Which of 9 films that contain calcium has an ionisation energy of 4.53 eV, within 0.10 eV? To answer this, the candidates are calculated one at a time with PBEsol in VASP.

For each candidate, the band gap is already known from earlier calculations. The following table gives these values.

```
candidate,crystal structure,film,band gap (eV)
SrCaCd4Sb4(010),C2/m,4.7 Å,1.3
CaMg2Sb2(0001),P-3m1,22.4 Å,1.0
SrCaTi2O6(100),I-42m,10.8 Å,2.6
SrCaSi(001),Pnma,18.0 Å,0.3
CaZn2SbAs(11-20),P3m1,8.5 Å,0.7
CaV2O6(110),C2/m,10.3 Å,2.6
Ba2CaB2O6(100),C2/m,12.6 Å,3.1
CaZn2P2(11-20),P-3m1,6.0 Å,0.7
Ca4SiGe(101),P4/mmm,16.4 Å,0.6
```

Earlier results for films that contain calcium show that those with a larger band gap mostly have a higher ionisation energy. This guides the choice. CaZn2P2(11-20) is the first candidate. Its ionisation energy is 4.29 eV. The value is too low. So the search moves to a larger band gap. The next candidate is CaMg2Sb2(0001) (1.0 eV), which gives 3.88 eV. The result for CaMg2Sb2(0001) goes the wrong way. The band gap is therefore not the only factor. The search continues. Since the value is too low, we try SrCaTi2O6(100), which has a larger band gap (2.6 eV). Result: 6.32 eV. On a straight line through the last two points, the target lies at a band gap of about 1.4 eV. SrCaCd4Sb4(010), with 1.3 eV, is nearest among those left. Its result is 4.57 eV. The value is close enough to 4.53 eV. This crystal is therefore the answer.